Here the question is at which strain along [110] under uniaxial stress the mean nearest-neighbour distance of W3MoO12 (I4mm) comes to 1.869 Å (within 0.001 Å). Calculations with PET-OMat-S in UPET 0.3.1 provide the answer. Runs are available at -1, 0, +1 and +2 % and at no other settings.

A first run at -1 % returns 1.865 Å.

The value so far is too low. Since stretching a crystal usually moves its atoms apart, the next run moved to 0 %, which gave 1.869 Å. This is close enough to 1.869 Å to satisfy the tolerance, and the search stops at this point.